At which biaxial strain in the (001) plane does CsCu2Cl3 (Cmcm) reach a mean nearest-neighbour distance of 2.539 Å, within 0.001 Å? We answer that by running SevenNet-l3i5 calculations in SevenNet 0.13.0. We can only run it at 0, +1.5, +3 and +4.5 %, so those are the settings to pick from.

We start at 0 % and get 2.533 Å. So far the result is too low. The physics helps here: stretching a crystal usually moves its atoms apart. Following that, we pick +3 %, which comes out at 2.546 Å. The linear estimate from the last two runs puts the target at about +1.4 %. At +1.5 %, the nearest option, we get 2.539 Å. That lands inside the tolerance around the target of 2.539 Å, so we stop.